This memo describes a search among 9 crystals that contain selenium for one with a band gap of 2.04 eV, within 0.03 eV. Candidates are calculated one by one with PBE in GPAW. The geometries were taken from an earlier relaxation with PBEsol.

Known values of the mean atomic mass for the candidates are as follows.

```
candidate,mean atomic mass (u)
Zn3BeSeS3 (R3m),47.5
Zn2CdSeS2 (P3m1),64.4
AgSbSeO (P3m1),81.2
Zn6Cd2TeSeS6 (Pm),63.5
Cd6Te2SeS3 (Cm),92.1
Mn4TeSeS2 (P-6m2),61.3
RuSe2 (Pnnm),86.3
Ba2CaWSe6 (I4/m),97.2
KTaSe3 (cubic perovskite),91.4
```

For crystals that contain selenium, earlier results indicate that the band gap is mostly smaller where the mean atomic mass is higher. This trend is used to select the next candidate.

Starting with Zn6Cd2TeSeS6, the calculation yields a band gap of 0.66 eV.

The result lies below the target, so Zn3BeSeS3 is taken next because of its lower mean atomic mass of 47.5 u. It gives 2.03 eV.

This crystal matches the target of 2.04 eV within the tolerance. The search ends after two runs.